At which biaxial strain in its plane does the band gap of BiSbTe3 (single layer) come to 0.634 eV, within 0.009 eV? The question was answered with LDA calculations carried out in GPAW 26.7.0. Runs are available at 0, +0.5, +1 and +2 % and at no other settings, which means the setting in question can only be one of these.

The first run, at 0 %, gives 0.730 eV.

The first run sat at one end of the available settings, and its value came out too high. That left settings on one side only, so the search moved to +1 %, which gave 0.633 eV.

After two runs, the setting +1 % gives 0.633 eV and thus meets the target of 0.634 eV.

An interpolation between the runs places the exact value of 0.634 eV at roughly +0.990 %.